Band gap of Rb2S (antifluorite) as a function of biaxial strain in the (001) plane

We want the biaxial strain in the (001) plane at which Rb2S (antifluorite) has a band gap of 3.784 eV, to within 0.005 eV. The runs below use PBE0@PBE in GPAW 26.7.0. Before these calculations, all structures had been relaxed with PBEsol. Only the settings -1.6, -0.8, 0, +0.8 and +1.6 % can be used here, so any value in between has to be judged from these runs.

We start at 0 %. This gives 3.749 eV.

The value is below the target. With only one point we cannot tell the direction, so we try -0.8 %, which gives 3.767 eV.

Drawing a straight line through the last two results, the target falls at about -1.56 %. The nearest setting we can use is -1.6 %. It gives 3.784 eV.

This is acceptably close to the target of 3.784 eV, so the search is complete.